# Selecting one of the crystals that contain tin by its elastic constant C33

Which of 11 crystals that contain tin has an elastic constant C33 of 189.72 GPa, within 6.00 GPa? The elastic constant C33 is calculated one candidate at a time with PET-OMat-S in UPET 0.3.1.

The mean nearest-neighbour distance of each candidate is known from earlier calculations:

| candidate | mean nearest-neighbour distance (Å) |
|---|---|
| Sr2SnSbP2 (P4mm) | 2.6732 |
| CdSnSb2 (R3m) | 2.8437 |
| Ge2Sn5C3 (R3m) | 2.3797 |
| ZnSnSeS (P4/mmm) | 2.7785 |
| Ge7Sn3 (R3m) | 2.5758 |
| Si3Ge5Sn2 (R3m) | 2.4841 |
| CoCu5Sn6 (P-3m1) | 2.6161 |
| ZnSnO3 (R-3) | 2.0591 |
| Si3Sn2C5 (P3m1) | 1.9619 |
| Li18Si3Sn5 (P3m1) | 2.6797 |
| Fe3SiSn (R3m) | 2.4764 |

Among crystals that contain tin, earlier results link a larger mean nearest-neighbour distance to a lower elastic constant C33 in most cases. We use this to choose. First candidate: Ge7Sn3. Result: 95.97 GPa. The value is below the target, so we pick a smaller mean nearest-neighbour distance. Fe3SiSn has 2.4764 Å and gives 191.96 GPa. This meets the target of 189.72 GPa. The search ends here.